Selecting a crystal from crystals of space group P-4m2 by its elastic constant C12

Among 9 crystals of space group P-4m2, we seek one whose elastic constant C12 equals 47.3 GPa within 4.0 GPa, evaluating the candidates one after another with PET-OMat-S in UPET.

The candidates and their volumes per atom, known from earlier calculations, are listed below.

```
candidate   volume per atom (Å³)
GaAlN2                    11.190
MnAl2RePb2                19.882
Mn3Co3Si2                 11.331
GaAlP2                    20.873
GaAlAs2                   23.679
Y2O3                      15.856
GaAlSb2                   30.140
Hf2AgSb3                  22.993
Y2AlInN4                  15.234
```

For crystals of space group P-4m2, earlier results indicate that the elastic constant C12 is mostly lower where the volume per atom is larger, and the search made use of this.

The search starts with GaAlAs2, for which the elastic constant C12 is 22.1 GPa. The result is below the target, so MnAl2RePb2, with a smaller volume per atom of 19.882 Å³, is calculated next and gives 48.3 GPa. Since this result lies within the tolerance, the crystal is the one sought, and no further candidates were needed.